Using HSE06 in the unnamed code, we calculated the minimum direct gap for one candidate at a time in order to find which of 12 crystals that contain aluminium reaches 2.839 eV within 0.060 eV. The mean nearest-neighbour distance of each candidate, as obtained in earlier calculations, appears in the table below.

| candidate | structure | mean nearest-neighbour distance (Å) |
|---|---|---|
| LiAlCd2Se4 | I-42m | 2.4858 |
| AlInCu2SeS3 | P1 | 2.3272 |
| AlAuTe2 | I-42d | 2.6651 |
| Al3CuP2Te2 | P-4m2 | 2.4645 |
| AlGaIn2N4 | R3m | 1.9697 |
| Al4GeSb2Se | I-42m | 2.5297 |
| AlGaIn2S4 | I-42m | 2.4678 |
| AlGa2Cu3O6 | C2/m | 1.8833 |
| Al2CuAsSe2 | I-4m2 | 2.4331 |
| AlCd2AgSe4 | I-42m | 2.5003 |
| Al2CuAsTe2 | I-4m2 | 2.5344 |
| AlGaAu2O4 | R-3m | 1.9931 |

The selection relied on a trend seen in earlier results for crystals that contain aluminium, in which a larger mean nearest-neighbour distance usually accompanies a smaller minimum direct gap.

LiAlCd2Se4 was calculated first, with a minimum direct gap of 2.632 eV. To raise the value, a candidate with a smaller mean nearest-neighbour distance was selected. Al3CuP2Te2, with 2.4645 Å, gave 1.399 eV. Contrary to the rule of thumb, the value for Al3CuP2Te2 lies further from the target, so the mean nearest-neighbour distance is not all that matters. The search was continued. Since the value was too low, AlGa2Cu3O6 was calculated next, its mean nearest-neighbour distance of 1.8833 Å being smaller. The result was 2.808 eV. As the value lies within the tolerance, this is the crystal sought, found after three runs.